Finding a crystal with a set band gap among crystals of three elements

Among 14 crystals of three elements, the aim was a band gap of 0.471 eV to within 0.100 eV. Each candidate was calculated in turn with PBEsol in ABINIT. Earlier calculations had given the mean nearest-neighbour distance for every candidate, as listed below.

| candidate | mean nearest-neighbour distance (Å) |
|---|---|
| Na5Li3O4 (P-43m) | 2.2517 |
| Ge2N2O (Cmc2_1) | 1.7899 |
| YGaO3 (R32) | 2.0618 |
| WGeTe8 (P422) | 2.8429 |
| Nb2AsC (P6_3/mmc) | 2.3240 |
| CsHgF3 (cubic perovskite) | 2.4801 |
| LuTaO4 (Cmmm) | 2.0081 |
| NaMgAs (P4/nmm) | 2.7796 |
| MgSc2Se4 (spinel) | 2.5932 |
| MgPdSb (half-Heusler) | 2.7155 |
| NaAlO2 (P4_12_12) | 1.8944 |
| InAlSb2 (P-4m2) | 2.7133 |
| Ga3InP4 (I-42m) | 2.3793 |
| TiTaW2 (Pmmm) | 2.7447 |

In earlier results for crystals of three elements, the band gap was mostly smaller when the mean nearest-neighbour distance was larger. The candidates were chosen with this in mind.

The first candidate was Na5Li3O4, with a band gap of 2.708 eV. This was too high, so the next candidate had a larger mean nearest-neighbour distance: WGeTe8, at 2.8429 Å. It gave 0.000 eV. A straight line through the last two results put the target at a mean nearest-neighbour distance of about 2.7401 Å. Of those left, TiTaW2 came nearest, at 2.7447 Å, and gave 0.000 eV. This was too low, so the next candidate had a smaller mean nearest-neighbour distance: MgSc2Se4, at 2.5932 Å. It gave 1.009 eV. From a straight line through the two latest results, the target lay near a mean nearest-neighbour distance of 2.6740 Å. We took InAlSb2, at 2.7133 Å, and obtained 0.479 eV. This was the crystal being looked for, and the search ended there.